### Search among crystals of four elements for a crystal with the wanted electronic permittivity

We search 13 crystals of four elements for an electronic permittivity of 9.62, within 0.20, running PBEsol in VASP on a single candidate at each step.

Earlier calculations give the minimum direct gap of each candidate, as listed below.

```
candidate  structure  minimum direct gap (eV)
CaMgC2N4        C2/m                    4.187
Ba2SrWO6         R-3                    3.026
Na2LiAlH6      Fm-3m                    2.626
Ba2YTaO6       Fm-3m                    3.370
Ba2TiSiO6      Fm-3m                    2.340
CsMo2BO8       P-3m1                    3.465
RbLaTiO4        I4mm                    2.497
Mg6TeSO12        R-3                    2.977
Sr2LaNbO6      Fm-3m                    3.101
Cs2NaYCl6      Fm-3m                    5.044
Y2ScGaN4         R3m                    1.300
Na2MoSnO6        R-3                    2.505
YScInN3         C2/m                    1.480
```

The search draws on earlier results for crystals of four elements, which show that a larger minimum direct gap mostly comes with a lower electronic permittivity. We start with Ba2YTaO6, which gives 4.69. To bring the result up toward the target, we choose a smaller minimum direct gap: YScInN3 with 1.480 eV, giving 9.49. This crystal matches the target of 9.62, so no further candidate is needed.